Solution: tuning the band gap of In4SbAs2P (Pmm2) through the biaxial strain in the (001) plane

Here I determine the biaxial strain in the (001) plane at which In4SbAs2P (Pmm2) reaches a band gap of 0.417 eV, within 0.005 eV, by calculation with mBJ in VASP. All structures were first relaxed with PBEsol, and I used them as they were. The settings available to me are -2.4, -1.2, 0, +1.2 and +2.4 %, and nothing in between.

The first run, at 0 %, gives 0.402 eV. The value is below the target. To learn which direction raises it, I run a second point at -1.2 % and get 0.366 eV.

That moved away from the target. I turn back and run at +1.2 %, which gives 0.417 eV. The result lies within the tolerance, and I end the search.